Which of 11 crystals of three elements has an elastic constant C13 of 68.5 GPa, within 7.0 GPa? To find out, we calculate the elastic constant C13 with SevenNet-l3i5 in SevenNet, one candidate at a time.

The following table gives, for each candidate, the volume per atom found in earlier calculations.

```
candidate	volume per atom (Å³)
Ta4CrC5 (R-3m)	10.80
FeCoNi6 (P4/mmm)	10.92
TiAlAs2 (P-4m2)	24.32
CoNi6Pt (R-3m)	11.45
Zn3TeO6 (R3)	11.25
MgZn2Se3 (I-4m2)	24.76
HfMoN (P3m1)	13.48
Ga3In4As7 (R3m)	27.14
Hf2NiRu (Heusler)	16.75
HfV2C3 (P-3m1)	10.12
SiGeSn2 (P-4m2)	28.02
```

Earlier results for crystals of three elements show that those with a larger volume per atom mostly have a lower elastic constant C13. We used this to guide our choice of candidates. We start with SiGeSn2. Its elastic constant C13 is 42.6 GPa. We need to bring the value up, so the next crystal should have a smaller volume per atom. We pick MgZn2Se3 (24.76 Å³) and get 44.0 GPa. That is too low. The next candidate should have a smaller volume per atom, so we choose TiAlAs2, with 24.32 Å³, and obtain 66.1 GPa. This crystal fulfils the target of 68.5 GPa. It is the one we were looking for, found after three runs.